Finding the strain along [001] under uniaxial stress that gives ZrHfO4 (P-4m2) the wanted volume per atom

The question here is at which strain along [001] under uniaxial stress the volume per atom of ZrHfO4 (P-4m2) reaches 11.483 Å³, within 0.010 Å³. We answer it with SevenNet-l3i5 calculations in SevenNet. Only a fixed set of settings is available for runs, namely -1.6, -0.8, 0, +0.8 and +1.6 %.

Starting at +1.6 %, we get 11.664 Å³. Running 0 % next gives 11.513 Å³. The choice of side comes from the fact that stretching a crystal usually gives it more volume, and the value before it was too high. We are closer but not yet there, so the next run goes further, to −1.6 %. It gives 11.365 Å³. With −1.6 % and 0 % on either side of the target, −0.8 % is the natural next step. It gives 11.438 Å³. No setting hits the target here. −0.8 % and 0 % sit next to each other and their results bracket 11.483 Å³, yet both miss the tolerance. The nearest one is 0 %, at 11.513 Å³, and interpolating linearly between them puts the target at roughly −0.32 %.

Every run from the steps above, in order:

| strain (%) | volume per atom (Å³) |
|---|---|
| 1.6 | 11.664 |
| 0 | 11.513 |
| −1.6 | 11.365 |
| −0.8 | 11.438 |